**Finding the pressure that sets the volume per atom of SiC (R3m)**

For SiC (R3m), the pressure is changed until the volume per atom is 10.259 Å³, within 0.010 Å³. All runs are done with Vashishta in LAMMPS. Only the values 0, 1.5, 3 and 6 GPa can be sampled in the calculations.

The search begins at 0 GPa, which gives 10.321 Å³.

The value so far is too high. We know that pressure lowers the volume per atom. The next run therefore used 1.5 GPa. It gave 10.254 Å³.

The value is within the tolerance. No further runs are needed. The search took two runs.